For SiO2 (rutile), the share of Si replaced by Ru was sought at which the volume per atom equalled 8.472 Å³ to within 0.100 Å³. The runs used PBEsol in VASP 6.6.1. The workflow allowed runs at 0, 25, 50, 75 and 100 % and at no other settings.

The first run, at 50 %, gave 9.079 Å³. The value was above the target. Since one run gave no direction, a second run followed at 100 %, giving 10.287 Å³.

Following a straight line through the last two points, the target was expected at about 25 %. The next run, at 25 %, gave 8.532 Å³. The result lay close enough to the target of 8.472 Å³, so the search stopped here.

All runs were recorded in the following table in the sequence in which they were made.

```
share replaced (%)  volume per atom (Å³)
50                                 9.079
100                               10.287
25                                 8.532
```